### Required strain along [1-100] under uniaxial stress for a given volume per atom of Cs4MnAs2Cl12 (R-3m)

I need the strain along [1-100] under uniaxial stress at which Cs4MnAs2Cl12 (R-3m) has a volume per atom of 28.34 Å³, with a tolerance of 0.02 Å³. To find it I ran PBEsol calculations in Quantum ESPRESSO 7.5 at several settings. My runs are limited to -1.5, -0.75, 0, +0.75 and +1.5 %.

Starting point: 0 %, with a result of 28.55 Å³.
Status: the value is too high. From physics, stretching a crystal usually gives it more volume. I therefore ran −0.75 % next, which returned 28.44 Å³.
A straight line through the last two runs reaches the target at about −1.43 %. The nearest available setting is −1.5 %, which gives 28.34 Å³.
This value is acceptable, and I stopped the search.